Task: find the pressure that brings the minimum direct gap of KScSn2O6 (Amm2) to 3.35 eV (tolerance 0.07 eV). Method: r2SCAN, program: VASP 6.6.1. Admissible settings: 0, 4, 8 and 16 GPa. No intermediate values can be computed.

Starting at 0 GPa gives 2.92 eV.

The first run, made at the end of the available range, gave too low a value. This leaves the settings on one side only. Of these, 4 GPa is next, and it yields 3.32 eV. This meets the target 3.35 eV within the tolerance. The search ends, having taken two runs.